Choosing the biaxial strain in the (010) plane that gives TaNbAl2O8 (Cm) its target minimum direct gap

Find the biaxial strain in the (010) plane that brings the minimum direct gap of TaNbAl2O8 (Cm) to 3.684 eV within 0.006 eV. Calculations use PBE in CP2K. Only -2.4, -1.2, 0, +1.2 and +2.4 % may be used as settings for the runs.

Starting at +2.4 %, the calculation gives 3.673 eV. Since the first run was already at an end of the range and came out too low, all remaining settings lie on one side. 0 % is next and gives 3.719 eV. The target lies between the results at 0 % and +2.4 %, so we try +1.2 %, in between. It gives 3.688 eV. The result agrees with the target of 3.684 eV within the tolerance, so no further runs are needed.

The table below lists every run described above, in the order in which it was carried out.

\begin{tabular}{lr}
\hline
strain (\%) & minimum direct gap (eV) \\
\hline
2.4 & 3.673 \\
0 & 3.719 \\
1.2 & 3.688 \\
\hline
\end{tabular}